For InN (rock salt), the share of N replaced by As is varied until the density is 7.31 g/cm³ within 0.08 g/cm³. Each run is a PET-OMAD-S calculation in UPET. Runs are possible only at 0, 25, 50, 75 and 100 %.

At 25 % the result is 7.78 g/cm³.

Too high, with no direction known from one run. Second run at 75 %: 7.08 g/cm³.

By a straight line through the last two points, the target lies at about 59 %. The run at 50 %, the closest setting available, gives 7.33 g/cm³.

Close enough to 7.31 g/cm³, and the search stops here.

Full run list, in order:

```
share replaced (%)  density (g/cm³)
25                             7.78
75                             7.08
50                             7.33
```